For ZnTe (P6_422), I need the biaxial strain in the (10-10) plane that brings the density to 6.53 g/cm³, within 0.01 g/cm³. The runs use PBEsol in VASP. I have no settings other than -3, -2, -1 and 0 % to work with.

I begin with 0 % and get 6.37 g/cm³. I need to correct a value that is too low. Given that stretching a crystal usually lowers its density, the setting to try is -1 %. It yields 6.45 g/cm³.

From a straight line through the last two runs: about -2.0 %. Next run at -2 %, the closest I can use. Result: 6.52 g/cm³. This result is within the tolerance, so no further runs are needed.